The goal is an effective hole mass of 2.998 mₑ for MgTiO3 (C2/m), within 0.020 mₑ. We vary the biaxial strain in the (001) plane and calculate with PBE in VASP 6.6.1. Calculations are available only at 0, +1, +2 and +3 %.

We start at 0 %. This gives 2.642 mₑ. The search began at an end of the available settings. That result falls short of the target. The next candidate is +2 %, on the only side left. It yields 2.986 mₑ. The result lies within the tolerance. The search ends after two runs.